## How the pressure sets the mean nearest-neighbour distance of TiB2 (P6/mmm)

The task: find the pressure at which TiB2 (P6/mmm) has a mean nearest-neighbour distance of 1.923 Å, give or take 0.002 Å. Calculations with PBE, run in CP2K 2026.2, will answer it. Keep in mind that runs can only be done at the following settings: 0, 4, 8, 12 and 16 GPa.

Our first try is at 12 GPa, and it gives 1.932 Å. So far the value is too high. Since pressure usually brings the atoms closer together, the next setting should lie on the side this points to, so we try 16 GPa. It gives 1.924 Å. Here the result matches the target of 1.923 Å within the tolerance, and the search ends.